Problem: which of the 14 crystals of space group P6_3/mmc has a longitudinal speed of sound of 6.444 km/s, to within 0.090 km/s? The longitudinal speed of sound is calculated with PET-OMat-S in UPET 0.3.1, one candidate at a time. For reference, earlier calculations provide the mean nearest-neighbour distance of every candidate:

```
candidate,mean nearest-neighbour distance (Å)
TaMoN2,2.2011
Zr2AgC,2.4906
Mn2Mo,2.4451
Zr2NbC,2.5010
Zr2VC,2.4570
TiIn3C3,2.2731
Hf3Ta2Si,2.6500
Co3Ag,2.4996
Li2S,2.2995
Cr3Sn,2.4647
Zr2TaC,2.4971
Ni2Mo,2.4497
Fe3GeC2,2.0256
ScInCu,2.7754
```

Among crystals of space group P6_3/mmc, a larger mean nearest-neighbour distance has mostly gone with a lower longitudinal speed of sound in earlier results, and we use this to choose. The first candidate is Ni2Mo. Its longitudinal speed of sound comes out at 6.183 km/s. The result is too low, so a crystal with a smaller mean nearest-neighbour distance comes next: Mn2Mo, with a mean nearest-neighbour distance of 2.4451 Å. It gives 6.438 km/s. The target of 6.444 km/s is met by Mn2Mo (6.438 km/s), after two runs.